## Finding the pressure that gives MgTiO3 (I4/mcm) a chosen mean nearest-neighbour distance

In this part I wanted to find out at which pressure the mean nearest-neighbour distance of MgTiO3 (I4/mcm) reaches 1.9808 Å, within 0.0009 Å. To answer this I ran calculations with PBE in Quantum ESPRESSO. The settings available to me were 0, 2, 4 and 6 GPa, and no others.

At 4 GPa, where I began, the value came out as 1.9863 Å.

The value so far was too high. Since pressure usually brings the atoms closer together, I moved to 6 GPa, which gave 1.9805 Å. The result is within the tolerance, which ended the search after two runs.